We want the maximum atomic spin moment of VNi3Te8 (single layer) to come to 1.256 μB, within 0.030 μB, by changing the biaxial strain in its plane. Calculations with PBEsol in the unnamed code show when it does. The choice is limited to 0, +0.75, +1.5 and +2.25 %, the only settings at which runs can be made.

A first run at +0.75 % gives 1.110 μB.

We are too low, and a single run says nothing about the direction. So we also run at +1.5 %, which gives 1.241 μB. This is within the tolerance, so the search stops here.